The aim is to find the pressure at which Zr2TiO6 (Immm) has a lattice parameter c of 10.6381 Å, to within 0.0040 Å. Calculations were performed with MACE-MPA-0 using MACE. The search is restricted to the computed settings, namely 0, 1.5, 3 and 6 GPa.

The first run, at 0 GPa, gives 10.6634 Å.

As pressure usually shortens the lattice parameters, and the value obtained so far was too high, the search continued with 3 GPa. The result was 10.6178 Å.

On a straight line through the last two results, the target lies at approximately 1.7 GPa. At 1.5 GPa, the closest available setting, the value is 10.6404 Å.

The search therefore ends, having required three runs in total.